The task is to find the pressure at which TiSiC2 (P6_3mc) has a mean nearest-neighbour distance of 1.8717 Å, to within 0.0020 Å. The calculations use LDA in Quantum ESPRESSO 7.5. The available settings are 0, 4, 8 and 12 GPa, and no others can be used for a run.

We start at 12 GPa and obtain 1.8654 Å.

So far the result is too low. We know that pressure usually brings the atoms closer together, and this tells us which side to move to. The next setting is 8 GPa, and it gives 1.8756 Å.

Here the search ends without a match. The results for 8 GPa and 12 GPa lie on either side of 1.8717 Å, and both are outside the tolerance. The better of the two is 8 GPa, at 1.8756 Å. Linear interpolation puts the target at about 9.5 GPa.